## Screening of crystals that contain iron for a prescribed net spin moment per atom

Among 11 crystals that contain iron, a crystal with a net spin moment per atom of 1.66 μB (tolerance 0.06 μB) is sought. Each candidate is calculated separately with vdW-DF-C09 in SIESTA 5.4.2. Atomic positions and cell parameters were taken from a preceding PBEsol relaxation. Earlier calculations give the following values of density of states near the Fermi level for the candidates.

| candidate | DOS within 0.2 eV of the Fermi level (states/eV per atom) |
|---|---|
| MnFe2Ni5 (Cmmm) | 0.9 |
| FeGe (P6/mmm) | 0.8 |
| FeRuSb2O6 (R3) | 0.6 |
| FeNi (C2/m) | 0.9 |
| MnFeCoPd (P4mm) | 1.2 |
| Fe3CoNi2 (P3m1) | 0.9 |
| FeRuBi2O6 (R3) | 0.6 |
| In2Fe3 (R-3m) | 0.9 |
| Fe4Ni (I4/mmm) | 1.2 |
| FePt3 (Cu3Au type) | 1.1 |
| La2ScFeO6 (P4/mmm) | 0.4 |

For crystals that contain iron, earlier results indicate that density of states near the Fermi level and net spin moment per atom mostly rise together: a higher density of states near the Fermi level goes with a larger net spin moment per atom. This relation is used to select candidates. Run 1, In2Fe3: 1.17 μB. The value is too low. FePt3, with its higher density of states near the Fermi level of 1.1 states/eV per atom, is calculated next and yields 1.05 μB. The outcome for FePt3 does not follow the rule of thumb, so density of states near the Fermi level cannot be the only relevant quantity. The search continues with the remaining candidates. To raise the result, MnFeCoPd is chosen, whose density of states near the Fermi level is higher (1.2 states/eV per atom). Its value is 1.65 μB. This crystal meets the criterion, which concludes the search.